Among crystals that contain cobalt: a crystal with a specified net spin moment per atom

One candidate at a time, the net spin moment per atom of 10 crystals that contain cobalt is calculated with AM05 in VASP 6.6.1 until one comes to 0.374 μB within 0.050 μB. Each structure had first been relaxed with r2SCAN.

Earlier calculations give the following density of states near the Fermi level for each candidate.

| candidate | structure | DOS within 0.2 eV of the Fermi level (states/eV per atom) |
|---|---|---|
| BaCo2As2 | I4/mmm | 0.741 |
| MnCo5Ni2 | I4/mmm | 1.192 |
| MnCo5Pd2 | I4/mmm | 1.121 |
| BaSrCo2O6 | P-6m2 | 0.474 |
| CoCu4 | R-3m | 0.599 |
| TiCoF6 | Fm-3m | 0.815 |
| SrCo2As2 | I4/mmm | 0.662 |
| Co3Ni4Cu3 | P3m1 | 0.964 |
| BaSrCo2O6 | P4/mmm | 0.713 |
| MnCo5Pt2 | I4/mmm | 1.260 |

Among crystals that contain cobalt, a higher density of states near the Fermi level has mostly gone with a larger net spin moment per atom in earlier results. The choice follows this. The first candidate is Co3Ni4Cu3, with a net spin moment per atom of 0.687 μB. That is too high. The next candidate has a lower density of states near the Fermi level: TiCoF6 (0.815 states/eV per atom), which gives 0.375 μB. The search ends with this crystal, which meets the target after two runs.